For TiSnSe4 (Imma), we vary the biaxial strain in the (001) plane until the density matches 5.648 g/cm³ to within 0.008 g/cm³, calculated with PBEsol in GPAW 26.7.0. The accessible settings are restricted to -2.25, -1.5, -0.75 and 0 %.

Starting from 0 %, the calculation gives 5.544 g/cm³.

The value obtained so far is too low. It is known that stretching a crystal usually lowers its density, so the search moves to -0.75 % and obtains 5.593 g/cm³.

A straight line through the last two runs reaches the target at about -1.59 %. The nearest available setting, -1.5 %, gives 5.645 g/cm³.

The search is complete after three runs, since this value matches the target within the tolerance.